## Effect of biaxial strain in the plane normal to [110] on the volume per atom of MgTe (zinc blende)

At which biaxial strain in the plane normal to [110] does the volume per atom of MgTe (zinc blende) reach 33.24 Å³, within 0.05 Å³? Calculations with PBEsol in the unnamed code answer this. The data set covers -4.2, -2.99, -0.8 and 0 % and no other settings.

The search begins at 0 %, with a result of 33.36 Å³.

The current value is too high. The next setting is -0.8 %, because stretching a crystal usually gives it more volume. The result is 33.09 Å³. There is no setting within the tolerance. The target, 33.24 Å³, lies between the results for -0.8 % and 0 %. No other setting falls between these two. Of the two, 0 % is closer, with 33.36 Å³. A linear estimate for the target is about -0.36 %.